## Films that contain tungsten: search by surface energy

Which of the 12 films that contain tungsten has a surface energy of 1.57 J/m², to within 0.09 J/m²? Calculations with r2SCAN in the unnamed code answer this, taking one candidate at a time.

The table lists the mean nearest-neighbour distance of each candidate as obtained in earlier calculations.

<table>
<tr><th>candidate</th><th>crystal structure</th><th>film</th><th>mean nearest-neighbour distance (Å)</th></tr>
<tr><td>WSiO4(110)</td><td>I4_1md</td><td>6.5 Å</td><td>1.71</td></tr>
<tr><td>TiW2(010)</td><td>Cmmm</td><td>20.2 Å</td><td>2.68</td></tr>
<tr><td>Nb2WCN2(010)</td><td>Amm2</td><td>8.8 Å</td><td>2.14</td></tr>
<tr><td>TiWPC(11-20)</td><td>R3m</td><td>4.7 Å</td><td>2.19</td></tr>
<tr><td>Ti5WC6(100)</td><td>C2/m</td><td>19.2 Å</td><td>2.13</td></tr>
<tr><td>Ta5RuW4(110)</td><td>P4/mmm</td><td>9.0 Å</td><td>2.70</td></tr>
<tr><td>WMo5(100)</td><td>P2/m</td><td>8.1 Å</td><td>2.57</td></tr>
<tr><td>WSiGe(010)</td><td>Pmmn</td><td>4.0 Å</td><td>2.56</td></tr>
<tr><td>VW3(010)</td><td>Cmmm</td><td>8.9 Å</td><td>2.64</td></tr>
<tr><td>Nb2VWO8(010)</td><td>Cmm2</td><td>3.4 Å</td><td>1.94</td></tr>
<tr><td>RuWO4(001)</td><td>P-42_1m</td><td>5.7 Å</td><td>1.83</td></tr>
<tr><td>TaWC(11-20)</td><td>P3m1</td><td>4.6 Å</td><td>2.08</td></tr>
</table>

In earlier results for films that contain tungsten, the surface energy mostly rises with the mean nearest-neighbour distance: a larger mean nearest-neighbour distance goes with a higher surface energy. The candidates are chosen accordingly.

The first run, on Ti5WC6(100), yields 1.77 J/m².

Too high. Next: TaWC(11-20), with a smaller mean nearest-neighbour distance (2.08 Å). Result: 3.56 J/m².

The result for TaWC(11-20) moved away from the target, contrary to the rule of thumb, so the mean nearest-neighbour distance does not determine the outcome alone. The search continues. Since the value lies above the target, WSiO4(110) is chosen for its smaller mean nearest-neighbour distance of 1.71 Å. It yields 1.13 J/m².

From a straight line through the two latest results, the mean nearest-neighbour distance sought is about 1.78 Å, so RuWO4(001), whose mean nearest-neighbour distance of 1.83 Å is nearest among those remaining, is calculated next. It gives 1.61 J/m².

The target of 1.57 J/m² is met by RuWO4(001), at 1.61 J/m², after four runs.